Matching a target formation energy within a set of crystals that contain copper

The task is to find, among 10 crystals that contain copper, a crystal with a formation energy of -1.4733 eV/atom, within 0.0600 eV/atom. Each candidate is calculated in turn with PBEsol in VASP. Earlier work has given us the mean nearest-neighbour distance for all candidates, shown in the following table.

\begin{tabular}{lr}
\hline
candidate & mean nearest-neighbour distance (Å) \\
\hline
K4CuAs2 (R-3m) & 2.89 \\
In2CuAg3Au2 (Pmm2) & 2.78 \\
AlCu (Pmmn) & 2.49 \\
AlCu3 (P-6m2) & 2.53 \\
Sr2CuTeO6 (I4/m) & 2.08 \\
Sc2CuAgCl8 (P-4) & 2.33 \\
Ni3Cu4 (C2/m) & 2.46 \\
Cu2PtRh (P3m1) & 2.59 \\
Li2CuAuO2 (Fmmm) & 1.91 \\
ThAl8Cu4 (I4/mmm) & 2.63 \\
\hline
\end{tabular}

In earlier results for crystals that contain copper, mean nearest-neighbour distance and formation energy mostly rise together: a larger mean nearest-neighbour distance tends to mean a higher formation energy.

The search begins with In2CuAg3Au2, which gives 0.0290 eV/atom. That is too high, so the next candidate should have a smaller mean nearest-neighbour distance: Sr2CuTeO6, with 2.08 Å. It gives -1.9140 eV/atom. Drawing a straight line through the two latest results suggests a mean nearest-neighbour distance of about 2.24 Å. The closest remaining candidate is Sc2CuAgCl8 (2.33 Å), which gives -1.4901 eV/atom. That meets the target of -1.4733 eV/atom, and this crystal is the one we were after.